The aim is to find the pressure at which SiC (R3m) has a volume per atom of 9.983 Å³, to within 0.030 Å³. Each trial setting is calculated with PET-OMat-S+D3(BJ) using UPET. Runs are available at 0, 4, 8 and 16 GPa and at no other settings.

Starting at 0 GPa, we get a result of 10.264 Å³. The value obtained so far is too high. Since pressure lowers the volume per atom, the next run uses 4 GPa, which gives 10.088 Å³. Fitting a straight line through the last two runs, we expect the target near 6.4 GPa. The closest setting available is 8 GPa, and there the result is 9.924 Å³. We therefore have to stop without a setting that meets the target. The results for 4 GPa and 8 GPa bracket the target of 9.983 Å³, but both miss the tolerance. 8 GPa comes closest, giving 9.924 Å³. A straight line between the two results crosses the target at about 6.6 GPa.